WMoO6 (P4/n): reaching a target mean nearest-neighbour distance by varying the biaxial strain in the (001) plane

Our aim is a mean nearest-neighbour distance of 1.798 Å for WMoO6 (P4/n), within 0.001 Å, by choosing the biaxial strain in the (001) plane. We find the right setting through PET-MAD-S 1.6 calculations done with UPET. Calculations can be run only at the settings -1.2, 0, +1.2 and +2.4 %.

We start with 0 % and obtain 1.802 Å. We know that stretching a crystal usually moves its atoms apart. With the current value too high, this points to -1.2 % as the next setting, and the run there gives 1.798 Å. The result is within the tolerance of the target value, so no further runs are needed. In total the search took two runs.